Search among crystals of three elements for a target minimum direct gap

The task is to find which of 12 crystals of three elements has a minimum direct gap of 1.20 eV, to within 0.20 eV. The minimum direct gap is calculated for one candidate at a time with r2SCAN+D3(BJ)-ATM in the unnamed code. The candidates and their known mean atomic masses are listed below.

| candidate | mean atomic mass (u) |
|---|---|
| YNbO4 (C2/c) | 40.97 |
| GaIn5N6 (P31m) | 60.66 |
| CuScO2 (R-3m) | 35.12 |
| CaCO3 (R-3c) | 20.02 |
| Mg2SeS (P-4m2) | 39.91 |
| ZnCdSe2 (P-4m2) | 83.93 |
| LiAg3O2 (R-3m) | 60.42 |
| MoPBr (P6_3mc) | 68.94 |
| HfTiO4 (P2_1/c) | 48.39 |
| CdH2O2 (P-3m1) | 29.28 |
| RbTaO3 (cubic perovskite) | 62.88 |
| ZrSiO4 (P2/c) | 30.55 |

Earlier results for crystals of three elements show that those with a higher mean atomic mass mostly have a smaller minimum direct gap. This guides the choice of candidates.

The first calculation, for HfTiO4, yields 2.56 eV. Being too high, this points towards a higher mean atomic mass. The candidate RbTaO3, with a mean atomic mass of 62.88 u, gives 3.00 eV. Contrary to the rule of thumb, RbTaO3 took the value further from the target, which shows that more than the mean atomic mass is involved. Since the value is too high, the search moves to a higher mean atomic mass and takes ZnCdSe2 (83.93 u), which yields 1.34 eV. That matches the target of 1.20 eV, so this is the crystal being looked for.